Finding the right share of Sc replaced by In for a chosen lattice parameter a in CuScO2 (R-3m)

We look for the share of Sc replaced by In that gives CuScO2 (R-3m) a lattice parameter a of 5.621 Å, within 0.010 Å. Each run is an LDA+U calculation in the unnamed code. Runs were possible at a fixed set of settings only. These were 0, 33.3, 66.7 and 100 %.

We start at 66.7 %. The result is 5.590 Å.
The result is below the target. We need a second point to learn the direction. At 33.3 %, we get 5.527 Å.
The value moved away from the target. The next run is at 100 %, in the other direction. The result is 5.644 Å.
The search ends without a match. The target of 5.621 Å lies between the results for 66.7 % and 100 %, two neighbouring settings. Neither result is within the tolerance. The closest is 100 %, with 5.644 Å. A straight line between the two results reaches the target at about 86 %.

For reference, the table shows each run from the search above, in the order they were made.

```
share replaced (%)  a (Å)
66.7                5.590
33.3                5.527
100                 5.644
```